Search over pressure for the lattice parameter a of Zr3TiO8 (I4/mmm)

Target: a lattice parameter a of 4.986 Å for Zr3TiO8 (I4/mmm), to within 0.002 Å. Variable: pressure. Calculations: r2SCAN, the unnamed code. Calculations are available only at 0, 2, 4 and 6 GPa.

At 0 GPa, the calculation yields 5.023 Å. The result is too high. The next setting, 4 GPa, was taken on the side indicated by the fact that pressure usually shortens the lattice parameters. It gave 4.998 Å.

A straight line through the last two results puts the target near 5.9 GPa. At 6 GPa, the nearest setting available, the value is 4.986 Å. This is within the tolerance of the target, and the search ends.